Screening crystals that contain silver for a specified band gap

The band gap of 14 crystals that contain silver is calculated one candidate at a time, with SCAN0 in VASP 6.6.1, until one reaches 3.630 eV within 0.090 eV. The structures used here were relaxed with HSE06 in advance. For all candidates the mean atomic mass is known and listed below.

| candidate | structure | mean atomic mass (u) |
|---|---|---|
| AlGaAg2S4 | P222_1 | 55.1 |
| Mg2AlAgS4 | Aem2 | 39.0 |
| AgGaS2 | I-42d | 60.4 |
| Mg2AlAgS4 | Ama2 | 39.0 |
| Ag2GeS3 | Cmc2_1 | 64.1 |
| AlAgS2 | I-42d | 49.7 |
| MgCuAgSiSe4 | I-4 | 67.5 |
| Al2CuAgTe4 | P1 | 92.0 |
| Ba2AgSbO6 | I4/m | 60.0 |
| GaCd2AgS4 | I-42m | 66.3 |
| Mg2AlAgS4 | I-42m | 39.0 |
| Mg2AlAgS4 | I-4 | 39.0 |
| ZnCuAgSiSe4 | I-4 | 72.6 |
| AlGaAg2S4 | I-4 | 55.1 |

Among crystals that contain silver, those with a higher mean atomic mass have mostly had a smaller band gap in earlier results, and the search uses this. The first candidate is Mg2AlAgS4 (I-42m), with a band gap of 4.571 eV. The value lies above the target, so AlGaAg2S4 (P222_1) is chosen for its higher mean atomic mass, 55.1 u. It yields 3.599 eV. That is close enough to the target, and this crystal is the one looked for.